The following runs, performed with r2SCAN in the unnamed plane-wave code, seek the shear strain between [001] and [010] that brings the mean nearest-neighbour distance of ZrPtSi (Pnma) to 2.5377 Å, with a tolerance of 0.0020 Å. Calculations are available only at the following settings: 0, +1.8, +3.6 and +5.4 %.

At +3.6 %, the initial calculation yields 2.5503 Å.

Being too high, this value calls for a second run, since the direction cannot be inferred from one point. At 0 % the result is 2.5779 Å.

The straight line defined by the last two runs meets the target at approximately +5.2 %. The next run is therefore made at +5.4 %, the nearest available setting, giving 2.5368 Å.

This lies within the tolerance around the target of 2.5377 Å, and the search ends after three runs.